For CdGeN2 (Pna2_1), the thickness of a film with (010) faces giving a minimum direct gap of 1.121 eV (within 0.030 eV) is determined by PBEsol calculations in CP2K 2026.2. The crystal structures were relaxed beforehand with HSE06. Results can be obtained for 3.4, 6.9, 10.3 and 13.7 Å, but not for intermediate or other settings.

Starting at 10.3 Å, the result is 1.170 eV.
The result exceeds the target, but one run cannot show the direction. A second run, at 13.7 Å, yields 1.105 eV.
The result meets the target of 1.121 eV within tolerance, so the search stops here, after two runs.